We sought, among 12 crystals of space group R3, a crystal with an effective electron mass of 0.54 mₑ to within 0.02 mₑ. Candidates were calculated one after another with PBEsol using the unnamed code.

Earlier calculations provide the band gap for all candidates, as summarised below.

```json
[
  {"candidate": "AlGa4InP6", "band gap (eV)": 1.2},
  {"candidate": "Y3AlO6", "band gap (eV)": 4.6},
  {"candidate": "Al7As6P", "band gap (eV)": 1.3},
  {"candidate": "HfZn2SiO6", "band gap (eV)": 3.4},
  {"candidate": "ZnIn2SnO6", "band gap (eV)": 1.2},
  {"candidate": "Ga7As6P", "band gap (eV)": 0.6},
  {"candidate": "AlInO3", "band gap (eV)": 2.4},
  {"candidate": "LiTa2AgSe6", "band gap (eV)": 0.5},
  {"candidate": "Li2BiSbO6", "band gap (eV)": 1.8},
  {"candidate": "Ga5InN6", "band gap (eV)": 1.3},
  {"candidate": "ScGa2InO6", "band gap (eV)": 2.8},
  {"candidate": "Y2AlGaO6", "band gap (eV)": 5.0}
]
```

Among crystals of space group R3, a larger band gap has mostly been found together with a larger effective electron mass in earlier results, and the selection of candidates was guided accordingly.

The search started with Y2AlGaO6, whose effective electron mass comes out as 0.58 mₑ. Since the result is too high, Y3AlO6, whose band gap is smaller at 4.6 eV, was calculated next, giving 0.54 mₑ. This crystal thus satisfies the target of 0.54 mₑ within the tolerance and is the one sought.